The question is which pressure gives Al2GaInN4 (P-42m) a density of 5.370 g/cm³, allowing 0.010 g/cm³. It is settled by MACE-MPA-0+D3(BJ) calculations in MACE 0.3.16. The data cover the settings 0, 2.5, 5 and 7.5 GPa and no others.

The search begins at 0 GPa, with a result of 5.167 g/cm³. The value so far is too low. Since pressure raises the density, the next setting is 2.5 GPa, on the side this points to. It gives 5.238 g/cm³. The last two runs, joined by a straight line, point to roughly 7.1 GPa. 7.5 GPa is the closest setting available and yields 5.374 g/cm³. Here the result is close enough to 5.370 g/cm³ to fall within the tolerance, which ends the search.